The aim here is to find the share of O replaced by S that gives SrO (rock salt) a density of 3.906 g/cm³, within 0.070 g/cm³. All runs use PET-OMAD-S+D3(BJ), in UPET. Values can be obtained at 0, 25, 50, 75 and 100 %, but not in between.

At 0 %, the first run gives 5.270 g/cm³. Too high a result at the end of the range leaves only one direction open. The first run gave such a result. The next run therefore uses 25 %. It yields 4.671 g/cm³. A straight line through the last two runs reaches the target at about 57 %. The nearest setting available is 50 %. It gives 4.294 g/cm³. A straight line through the last two points crosses the target at about 76 %. The run at 75 %, the nearest setting, gives 4.049 g/cm³. A linear estimate from the last two runs puts the target near 90 %. The closest available setting is 100 %, which gives 3.880 g/cm³. This result, 3.880 g/cm³ at 100 %, meets the target of 3.906 g/cm³. The search needed five runs.